This search goes through 10 crystals that contain nickel until one reaches a maximum atomic spin moment of 2.35 μB within 0.10 μB. Calculations use PBE in FLEUR MaX-R8.1, one candidate at a time. Structure relaxation was done earlier, with PBEsol.

The density of states near the Fermi level of each candidate is known from earlier calculations:

```
candidate,DOS within 0.2 eV of the Fermi level (states/eV per atom)
Co2NiRu (P3m1),1.160
Ni5Pd2Pt (Cmmm),1.537
CoNi2Rh (C2/m),1.205
Co3Ni3Cu2 (P4mm),1.123
Co2NiSi (Heusler),1.261
Ni3Pd (P6_3/mmc),1.926
MnNiSb (half-Heusler),0.242
FeNiB (Ima2),0.778
MnGaNi2 (Heusler),0.674
NiAu (R-3m),1.219
```

Earlier results for crystals that contain nickel show that those with a higher density of states near the Fermi level mostly have a smaller maximum atomic spin moment. This guides the choice of the next candidate.

For Co3Ni3Cu2, the first candidate, the calculated maximum atomic spin moment is 1.73 μB.

The result is below the target. We move to a lower density of states near the Fermi level and try FeNiB (0.778 states/eV per atom), which gives 1.90 μB.

Too low. The next candidate, MnGaNi2, has a lower density of states near the Fermi level of 0.674 states/eV per atom and gives 3.23 μB.

The search ends here without a match. The results so far and the search rule put the wanted crystal at a density of states near the Fermi level between 0.674 states/eV per atom and 0.778 states/eV per atom, but none of the untried candidates falls in that range. The closest result was that of FeNiB, at 1.90 μB.